Goal: find the share of Pd replaced by Pt at which Cs2Pd3Se4 (Fmmm) has a volume per atom of 29.617 Å³ within 0.020 Å³, using r2SCAN calculations in VASP. Runs are possible only at 0, 33.3, 66.7 and 100 %.

Starting at 100 % yields 29.960 Å³.

Starting from an extreme setting gave a value that was too high. That leaves settings on one side only, and 33.3 % comes next, with a result of 29.711 Å³.

By a linear estimate, the target lies at about 8 %. Running at the nearest setting, 0 %, yields 29.625 Å³.

The target of 29.617 Å³ is met within the tolerance, and the search is complete after three runs.